The minimum direct gap of ZrO2 (fluorite) as a function of pressure: search for the target value

For ZrO2 (fluorite), the pressure giving a minimum direct gap of 3.95 eV within 0.02 eV is located with PBE calculations in the unnamed plane-wave code. The settings available for runs are limited to -2, -1, 0, 0.9, 2.1, 4.5, 9, 15, 22.5 and 30 GPa.

At 0 GPa, a value of 3.75 eV is obtained. The value is too low. To find which way to go, a run at 4.5 GPa is made, giving 3.81 eV. Linear estimation from the last two runs gives about 15.00 GPa. The run is made at 15 GPa, the closest available, with the result 3.95 eV. With this, 3.95 eV is matched within the tolerance after three runs, and the search is closed.

All runs described above are listed below in the order in which they were made.

| pressure (GPa) | minimum direct gap (eV) |
|---|---|
| 0 | 3.75 |
| 4.5 | 3.81 |
| 15 | 3.95 |